We search 13 crystals of space group P-4m2 that contain antimony for a mean nearest-neighbour distance of 2.752 Å, within 0.020 Å, using PBE calculations in CP2K, one candidate after another.

Below, the known mean atomic mass of each candidate is listed:

```
candidate    mean atomic mass (u)
Ta5NbSb2                   155.15
Al3GaSb2P2                  57.02
AlBiSb2                    119.87
Al2BiSb                     96.18
GaInSb2                    107.02
In4SbAsP2                   89.74
Sb2AsP                      87.35
B2SbAs                      54.58
Al2Ga2Sb3As                 79.20
LiTlSnSb2                  114.71
Ga2SbAs                     84.03
Ca2Sn2Pb3Sb                132.62
GaSbAs2                     85.33
```

The choice is guided by earlier results for crystals of space group P-4m2 that contain antimony, where a larger mean nearest-neighbour distance is mostly found together with a higher mean atomic mass.

We start with Al2Ga2Sb3As. Its mean nearest-neighbour distance comes out as 2.637 Å. Too low. A higher mean atomic mass is needed, so In4SbAsP2 (89.74 u) is next, giving 2.658 Å. Next, a linear estimate from the last two results gives a mean atomic mass of about 136.92 u, so Ca2Sn2Pb3Sb (132.62 u) is calculated. It gives 3.411 Å. The last two results, joined by a straight line, point to a mean atomic mass of about 95.09 u. Of those left, Al2BiSb with 96.18 u is nearest. It yields 2.736 Å. This crystal matches the target of 2.752 Å within the tolerance, so it is the one we were looking for.